Search over the biaxial strain in its plane for a target film height of Bi2SbAsTe3Se3 (single layer)

The question addressed here was at which biaxial strain in its plane the film height of Bi2SbAsTe3Se3 (single layer) would equal 7.20 Å to within 0.01 Å. It was answered with PET-OMat-S calculations in UPET. The grid of settings comprised -2, -1, 0, +1 and +2 % only.

The search began at -1 %, where the value was 7.34 Å. As the first result lay above the target and its dependence on the setting was not yet known, the next run was made at 0 %. This gave 7.27 Å. According to a linear estimate based on the last two runs, the target lay at about +1.0 %. The next run was therefore made at +1 %, giving 7.21 Å. This lay close enough to the target of 7.20 Å, and the search stopped after three runs.